Calculations with LDA in VASP determine the share of Se replaced by S at which the mean nearest-neighbour distance of WSe2 (single layer) comes to 2.4004 Å, within 0.0050 Å. Runs are available only at 0, 33.3, 50, 83.3 and 100 %.

The run at 0 % comes first and gives 2.5138 Å. The starting setting lay at the limit of the range, and its value exceeded the target. All remaining candidates lay on one side of it. 33.3 % was tried next and gave 2.4433 Å. By a straight line through the two latest values, the target lies at about 54 %. At 50 %, the nearest setting, the result is 2.4289 Å. A linear estimate from the last two results puts the target near 83 %. The closest setting is 83.3 %, which gives 2.4028 Å. At 83.3 %, the value 2.4028 Å lies within the tolerance, and the search ends after four runs.